**Effect of pressure on the density of SrCaTiSnO6 (Pmmm)**

At which pressure does the density of SrCaTiSnO6 (Pmmm) equal 5.42 g/cm³, within 0.01 g/cm³? The question is answered by PBEsol calculations in GPAW. Calculations can be carried out only at the following settings: 0, 2.5, 5, 7.5 and 10 GPa.

A first calculation at 5 GPa gives a value of 5.38 g/cm³. At this stage the result was too low. It is known that pressure raises the density. Accordingly, the search moved to 10 GPa, where the calculated value was 5.51 g/cm³. The straight line through the two most recent points crosses the target at about 6.5 GPa. A run at 7.5 GPa, the nearest available setting, gives 5.44 g/cm³. The target value, 5.42 g/cm³, falls between the results for 5 GPa and 7.5 GPa, which are neighbouring settings. Neither result lies within the tolerance, and the search therefore found no suitable setting. The setting 7.5 GPa comes closest, with 5.44 g/cm³, and a linear estimate places the target near 6.7 GPa.